This section seeks the strain along [001] under uniaxial stress that brings the transverse strain of GeSiC2 (P-4m2) to -0.114 %, within 0.030 %. The calculations are done with PET-MAD-S 1.6 in UPET. Only the settings -1, -0.5, +0.5 and +1 % were available for the runs.

A first run is made at -1 % and gives 0.256 %. It is known that a crystal that is stretched in one direction usually shrinks across it. With the present value too high, the next run therefore uses -0.5 %, which yields 0.124 %.

The last two runs, joined by a straight line, place the target at about +0.40 %. At +0.5 %, the nearest setting to that, the result is -0.131 %. The tolerance is satisfied at this point, which concludes the search.